Target: a band gap of 0.853 eV, within 0.100 eV, among 10 crystals of space group I-4. Candidates are computed one by one using r2SCAN in VASP. Below are the volumes per atom of the candidates, as found in earlier calculations.

\begin{tabular}{lr}
\hline
candidate & volume per atom (Å³) \\
\hline
ScAlIn2N4 & 13.868 \\
Be2SiSnAs4 & 20.591 \\
HfSi5N8 & 10.434 \\
Cd4TeSeS2 & 28.521 \\
LiSiBS4 & 18.284 \\
MgCu2GeSe4 & 22.619 \\
SiSnSe4 & 29.511 \\
SiPbO4 & 17.926 \\
CdCu2SnS4 & 21.211 \\
Ga2AgAuS4 & 21.287 \\
\hline
\end{tabular}

Earlier results for crystals of space group I-4 show that those with a larger volume per atom mostly have a smaller band gap, which guides the choice.

Starting with ScAlIn2N4, the band gap comes out as 2.069 eV. Too high. Next is Be2SiSnAs4, with the larger volume per atom of 20.591 Å³, giving 0.951 eV. That is within tolerance. This crystal is the one looked for, and the search ends.